### Determination of the biaxial strain in the (001) plane that yields a prescribed in-plane stress in ZrHfTi2O8 (P-1)

A sequence of runs with CHGNet 0.3.0 in the chgnet package is carried out to identify the biaxial strain in the (001) plane at which the in-plane stress of ZrHfTi2O8 (P-1) equals -4.2 GPa within 0.6 GPa. The settings considered here are restricted to -2, -1, +1 and +2 %.

The search is begun at +1 %, where 2.8 GPa is found. It is known that more stretching needs more tensile stress. With the current value too high, the calculation was therefore repeated at -2 %, which yielded -6.1 GPa. From a straight line through the two most recent results, the target is expected at about -1.4 %. The run is made at -1 %, the nearest available setting, and gives -3.0 GPa. The results for -2 % and -1 % lie on either side of -4.2 GPa, and no other settings are available between them. Since both miss the tolerance, the search is concluded without success. The closer result, -3.0 GPa, belongs to -1 %, and a linear estimate places the target near -1.4 %.